**Picking a candidate from crystals of three elements by maximum zone-centre phonon frequency without LO shift**

We are looking among 11 crystals of three elements for one with a maximum zone-centre phonon frequency without LO shift of 336.8 cm⁻¹, give or take 8.0 cm⁻¹. Candidates are calculated one by one with PBEsol in VASP 6.6.1. The bulk modulus for each candidate is already known from earlier calculations:

| candidate | structure | bulk modulus (GPa) |
|---|---|---|
| LuSc3N | Pm-3m | 85.77 |
| SnPb4Se5 | I4/mmm | 53.74 |
| MgZn5Se6 | P3m1 | 61.75 |
| Zn3CdS4 | P3m1 | 72.37 |
| Ca2BiI | P3m1 | 25.87 |
| NbMoSi4 | P4/mmm | 200.64 |
| Zn2TeS | R3m | 59.89 |
| Al3BiAs2 | Imm2 | 60.77 |
| Ga3AsN2 | I-4m2 | 126.75 |
| GaIn3Sb4 | Amm2 | 44.38 |
| Mg3Te2S | I-4m2 | 41.90 |

Earlier results for crystals of three elements show that a higher bulk modulus mostly goes with a higher maximum zone-centre phonon frequency without LO shift. We use that to guide the choice.

Our first run is on Ca2BiI, which gives 204.8 cm⁻¹. Since the value is too low, we try LuSc3N, which has a higher bulk modulus of 85.77 GPa. Result: 331.8 cm⁻¹. That matches the target of 336.8 cm⁻¹, and the search ends with this crystal.